**On the thickness of a film with (11-20) faces required for a given band gap of Ca2PI (R-3m)**

For Ca2PI (R-3m), the thickness of a film with (11-20) faces is sought at which the band gap comes to 1.497 eV, within 0.030 eV. Each run is a calculation with AM05 in SIESTA. These calculations start from structures that had already been relaxed with r2SCAN. The set of settings at which calculations were possible is limited to 4.3, 8.6, 12.9 and 17.2 Å.

The first calculation, at 12.9 Å, gives 1.548 eV. The result exceeds the target, but one run alone does not show which way to move. A second run at 8.6 Å gives 1.685 eV. Since the value moved away from the target, the search turns to the other side, where a calculation at 17.2 Å gives 1.476 eV. The result is therefore within the tolerance, and the search concludes.

The following table gathers the runs described in this section, listed in the order in which they were performed.

<table>
<tr><th>thickness (Å)</th><th>band gap (eV)</th></tr>
<tr><td>12.9</td><td>1.548</td></tr>
<tr><td>8.6</td><td>1.685</td></tr>
<tr><td>17.2</td><td>1.476</td></tr>
</table>